This search covers 9 tin-doped crystals that contain palladium and targets a change in volume per atom of 1.873 % within 0.080 %. The change in volume per atom is calculated for each candidate in turn, with PBEsol in VASP 6.6.1. Earlier calculations provide the following distances to the site's neighbours for the candidates.

```
candidate  crystal structure                      defect  mean distance to neighbours (Å)
InPd                    R-3m  Sn-doped, cell of 32 atoms                            2.945
LaInPd2             P6_3/mmc  Sn-doped, cell of 32 atoms                            2.761
HfPdSi                  Pnma  Sn-doped, cell of 24 atoms                            2.757
ScPd3             Cu3Au type  Sn-doped, cell of 32 atoms                            2.839
TiPdGe                 P-62m  Sn-doped, cell of 27 atoms                            2.679
Al3Pd4Ge                  R3  Sn-doped, cell of 32 atoms                            2.687
CuPd               CsCl type  Sn-doped, cell of 32 atoms                            2.626
SrPd2As2              I4/mmm  Sn-doped, cell of 25 atoms                            2.691
In7Pd3                 Im-3m  Sn-doped, cell of 40 atoms                            2.740
```

Among tin-doped crystals that contain palladium, a larger distance to the site's neighbours has mostly gone with a smaller change in volume per atom in earlier results. We use this to pick candidates.

1. The first candidate is Sn-doped LaInPd2, with a change in volume per atom of 0.053 %.
2. Since the value falls short, we try Sn-doped CuPd, whose distance to the site's neighbours is smaller at 2.626 Å. It gives 1.838 %.

This crystal is the one we were looking for, and the search ends here after two runs.